Using PET-OMat-S in UPET 0.3.1, I calculate the elastic constant C11 of 11 crystals of four elements one at a time until one gives 171 GPa within 20 GPa.

The table gives the mean nearest-neighbour distance of each candidate, taken from earlier calculations.

```
candidate,mean nearest-neighbour distance (Å)
Ti2NbC2N (I4mm),2.1272
ZnNiCuPd (F-43m),2.5566
LiScAuSn (F-43m),2.9044
VSi2SnC2 (P3m1),2.0501
Zr2Ta3CrN6 (P3m1),2.2081
Na2AlGaS4 (I-4),2.4059
MgCd5Te4Se2 (P3m1),2.7737
Ti2V2SiGe (P4mm),2.5675
TiV2MoN4 (P3m1),2.0935
Ti2MnSnO6 (R3),1.9689
Al4SbAsP2 (I-4),2.4392
```

I chose candidates with this in mind: among crystals of four elements, earlier results show that the elastic constant C11 is mostly lower where the mean nearest-neighbour distance is larger.

For VSi2SnC2, the first candidate, I get 272 GPa.

The result is too high. I move to a larger mean nearest-neighbour distance and try Zr2Ta3CrN6 (2.2081 Å), which gives 390 GPa.

Contrary to the rule of thumb, Zr2Ta3CrN6 took the value further from the target. The mean nearest-neighbour distance clearly does not decide everything, and I go on. Since the value is above the target, I choose Ti2V2SiGe, whose mean nearest-neighbour distance is larger at 2.5675 Å. Its result is 170 GPa.

With this result, the search is complete. This is the crystal I was after.